For GaP (zinc blende), the goal is a minimum direct gap of 2.84 eV, with a tolerance of 0.01 eV. The setting to vary is the biaxial strain in the (001) plane, and each run is a G0W0@PBE calculation in VASP 6.6.1. All geometries had first been relaxed with PBEsol, a different method from the one used here. The available runs cover -2.25, -1.5, -0.75 and 0 % and nothing in between.

We start at -2.25 % and obtain 2.92 eV.

The search began at one boundary of the settings, where the value proved too high. Moving to the only side left, it tries -0.75 % and finds 2.84 eV.

With the target reached within the tolerance, no further runs are needed. In total the search took two runs.